# Crystals that contain titanium: search for a set mean nearest-neighbour distance

The aim was to find which of 11 crystals that contain titanium had a mean nearest-neighbour distance of 2.541 Å, within 0.020 Å. The mean nearest-neighbour distance was calculated with MACE-MPA-0 in MACE, one candidate at a time.

Each candidate was listed with its mean atomic mass, which was known beforehand.

```
candidate   structure  mean atomic mass (u)
TiPtP2Cl2        P2/m                  62.6
ZrHfTiN3         Imm2                  59.9
Ca2TiRuO6        Pmm2                  32.5
TiCrCN            R3m                  31.5
TiTaCo9W         P4mm                  78.6
Ti7Nb           Im-3m                  53.5
Hf2TiPb3O9     P4/mmm                  78.0
TiVMn            Imma                  51.2
ZrHfTiN3         C2/m                  59.9
LuTiAl2O6      P4/mmm                  37.3
Zr2Ti2NbN5       C2/m                  44.1
```

Earlier results for crystals that contain titanium had shown that those with a higher mean atomic mass mostly had a larger mean nearest-neighbour distance. This guided the choice of candidates.

The first candidate, TiCrCN, gave a mean nearest-neighbour distance of 2.015 Å.

Since the value was below the target, the search moved to a higher mean atomic mass with TiPtP2Cl2, at 62.6 u, which gave 2.340 Å.

The value lay below the target. Hf2TiPb3O9, with a higher mean atomic mass of 78.0 u, was calculated next and gave 2.189 Å.

With Hf2TiPb3O9, the result went the wrong way despite the rule of thumb, which showed that the mean atomic mass alone did not settle the matter. The search was continued. A result that low called for a higher mean atomic mass. The next candidate, TiTaCo9W, with a mean atomic mass of 78.6 u, gave 2.536 Å.

This crystal met the tolerance, and the search stopped after four runs.